We want the band gap of Te2C (Pbcn) to be 0.9 eV, give or take 0.1 eV. The setting we change is the pressure. Each run is an MS1 calculation in VASP 6.6.1. The geometry of each crystal was relaxed earlier, using r2SCAN+D3(BJ). Only a fixed set of settings can be run: 0, 0.5, 1 and 2 GPa.

Our first setting is 1 GPa. It gives 0.5 eV.

This is below the target. One point alone shows no direction, so we add a run at 0.5 GPa. It gives 0.7 eV.

From the last two runs, a linear estimate puts the target at about 0.00 GPa. We take 0 GPa, the closest available. It gives 0.9 eV.

That is within the tolerance, so the search stops here.